Which of 9 crystals that contain tin has a band gap of 0.93 eV, within 0.20 eV? We calculate the band gap one candidate at a time with HSE03 in the unnamed code. Structural relaxation was done separately, with PBEsol.

For all candidates, the mean atomic mass is known in advance:

```json
[
  {"candidate": "CdSnTe2 (R-3m)", "mean atomic mass (u)": 121.6},
  {"candidate": "BaSrZrSnO6 (F-43m)", "mean atomic mass (u)": 53.1},
  {"candidate": "Si4GeSn (P-1)", "mean atomic mass (u)": 50.6},
  {"candidate": "Si3Ge5Sn2 (C2)", "mean atomic mass (u)": 68.5},
  {"candidate": "SnPbSeS (P2/m)", "mean atomic mass (u)": 109.2},
  {"candidate": "Hf3SnO8 (Pmm2)", "mean atomic mass (u)": 65.2},
  {"candidate": "BaSrZrSnO6 (Pmmm)", "mean atomic mass (u)": 53.1},
  {"candidate": "BaCaSn2O6 (P4/mmm)", "mean atomic mass (u)": 51.1},
  {"candidate": "SnPb3Se4 (Pm-3m)", "mean atomic mass (u)": 132.0}
]
```

Since earlier results for crystals that contain tin mostly pair a higher mean atomic mass with a smaller band gap, we choose candidates accordingly. Starting with BaCaSn2O6, we obtain a band gap of 2.80 eV. The value is above the target. The next candidate should have a higher mean atomic mass. Si3Ge5Sn2 has 68.5 u, and it gives 0.86 eV. This is the crystal we were after, which completes the search.